**Finding the biaxial strain in the (001) plane that sets the volume per atom of CdAu10Sn (C2)**

We wish to know the biaxial strain in the (001) plane at which the volume per atom of CdAu10Sn (C2) comes to 17.988 Å³, give or take 0.020 Å³. Calculations with PBEsol, carried out in GPAW 26.7.0, will settle the question. It should be borne in mind that the computations are limited to -1.5, -0.75, 0, +0.75 and +1.5 %.

A first calculation at -1.5 % yields 17.662 Å³. It is known that stretching a crystal usually gives it more volume. With the present result too low, that points us towards -0.75 %, and the calculation there gives 17.710 Å³. Not far enough yet, although the direction is right. A run further on, at 0 %, returns 17.794 Å³. A linear estimate from the last two runs puts the target at roughly +1.73 %. The nearest setting we can use is +1.5 %, and there the result is 17.999 Å³. This meets the target of 17.988 Å³ within the tolerance, and the search ends after four runs.

The table that follows lists each run in turn, in the order in which it was made.

| strain (%) | volume per atom (Å³) |
|---|---|
| -1.5 | 17.662 |
| -0.75 | 17.710 |
| 0 | 17.794 |
| 1.5 | 17.999 |